The question is which pressure gives ZrHfO4 (P-4m2) a minimum optical phonon frequency of 118 cm⁻¹, to within 3 cm⁻¹, and it is answered by PET-OMat-S calculations in UPET 0.3.1. Here the available settings are 0, 3, 6, 9 and 12 GPa, and results exist for no others.

The first run, at 0 GPa, gives 73 cm⁻¹. We started at one end of the available settings, and the value there is too low. Only the settings on the opposite side can help, so the next run uses 6 GPa and yields 105 cm⁻¹. A linear estimate based on the last two runs gives about 8.4 GPa. The nearest possible setting, 9 GPa, yields 117 cm⁻¹. This is within the tolerance, so the search ends here after three runs.